For Si5GeN8 (Pm), the strain along [010] under uniaxial stress was sought at which the effective hole mass equalled 1.033 mₑ to within 0.006 mₑ. The runs used PBEsol in Quantum ESPRESSO. Only the settings -1.2, 0, +1.2 and +2.4 % were available for the runs.

A first calculation was made at 0 %. The result was 1.068 mₑ. The value was above the target. Since one run gave no direction, a second run followed at −1.2 %, giving 1.148 mₑ. The step had moved the value the wrong way. A run on the other side, at +1.2 %, gave 1.034 mₑ. This value was accepted as within the tolerance, which ended the search.